Finding the pressure that gives Sr3HfTi2O9 (P4/mmm) a target density

Target: a density of 6.327 g/cm³ ± 0.020 g/cm³ for Sr3HfTi2O9 (P4/mmm). The setting varied is pressure, and each run is an r2SCAN calculation in the unnamed code. The available settings are limited to 0, 4, 8, 12 and 16 GPa.

A first calculation at 0 GPa returns 5.959 g/cm³.

The value so far is too low. Since pressure raises the density, the next run used 4 GPa, which gave 6.086 g/cm³.

On a straight-line estimate the target falls at about 11.6 GPa, so the next run is at the nearest setting, 12 GPa. It gives 6.316 g/cm³.

As this is close enough to the target of 6.327 g/cm³, no further runs were needed.